Which of 10 crystals of space group P2/m has a density of 4.7 g/cm³, within 0.2 g/cm³? We compute the density one candidate at a time with PBE in VASP. The known mean atomic mass of each candidate:

```
candidate  mean atomic mass (u)
La2O                         98
H                             1
SnTeS4                       62
BP2                          24
Li4TmGe                      45
GaBiSe4                      99
SrMgTa3Sb                   129
Al2Cu                        39
MgH2                          9
PrBe3Si                      39
```

For crystals of space group P2/m, earlier results mostly pair a higher mean atomic mass with a higher density, and this guides the search.

The search begins with PrBe3Si, at 3.9 g/cm³. Since the value is too low, we pick SnTeS4 with its higher mean atomic mass (62 u) and obtain 4.3 g/cm³. By a straight line through the last two results, the target lies at a mean atomic mass of about 85 u. The closest remaining crystal, La2O (98 u), gives 7.0 g/cm³. After three runs, the search stops without a find. Going by the results and the search rule, the mean atomic mass should be between 62 u and 98 u, and none of the remaining candidates has a value in that range. The closest was SnTeS4, with 4.3 g/cm³.